Among 10 crystals that contain indium, I searched for one with a minimum direct gap within 0.1 eV of 5.4 eV, calculating the candidates one at a time with PBE0@PBE in GPAW. I had relaxed the crystal structures with LDA before these calculations.

The table below gives the known mean atomic mass of every candidate.

| candidate | structure | mean atomic mass (u) |
|---|---|---|
| Al2InBAs4 | Pm | 60 |
| InAlN2 | R3m | 42 |
| Ga7InN8 | P3m1 | 45 |
| InAlN2 | P-6m2 | 42 |
| Al3InN4 | Pm-3m | 31 |
| In2CdTe4 | I-4 | 122 |
| Al2InAs3 | I-4m2 | 66 |
| ZnIn2SiO6 | I4/m | 42 |
| InAlN2 | P3m1 | 42 |
| GaIn2N3 | P3m1 | 57 |

For crystals that contain indium, earlier results indicate that a higher mean atomic mass mostly goes with a smaller value of minimum direct gap, and I chose the candidates with this in mind.

The first candidate is GaIn2N3, and its minimum direct gap comes out as 1.7 eV.

The result lies below the target, so the next candidate was Al3InN4, with a lower mean atomic mass of 31 u. Its result is 5.4 eV.

This is the crystal sought, with a value that matches 5.4 eV within the tolerance.